# Screening of crystals of space group Pmm2 for a target maximum zone-centre phonon frequency without LO shift

This record covers a search among 14 crystals of space group Pmm2 for a maximum zone-centre phonon frequency without LO shift of 226.56 cm⁻¹ within 20.00 cm⁻¹. The maximum zone-centre phonon frequency without LO shift of each candidate was calculated individually, using PET-OMat-S in UPET. The mean atomic mass was known for each candidate in advance:

```
candidate   mean atomic mass (u)
Ga3InSbP3                   67.3
Mn2CoNi4Pt                  74.8
Fe2Ni4PtIr                  91.7
NbVCN                       42.5
TiWGe2                      94.2
TaNb5N6                     60.8
HfTiV2N4                    48.0
Ta3VP4                      89.7
PdIrSi2                     88.7
Sn2SeS                      87.1
HfTiCuBi3                  152.8
MgAlB2C2                    16.2
MnCoNiPt                    91.9
FeCoNi3Pt3                 109.5
```

Earlier results for crystals of space group Pmm2 showed that those with a higher mean atomic mass mostly had a lower maximum zone-centre phonon frequency without LO shift. This trend was used to choose the next candidate.

Run one was done for PdIrSi2 and gave 385.61 cm⁻¹.

To bring the value down, a higher mean atomic mass was needed. FeCoNi3Pt3, at 109.5 u, was calculated and returned 244.38 cm⁻¹.

This crystal matched the requirement, and the search ended after two runs.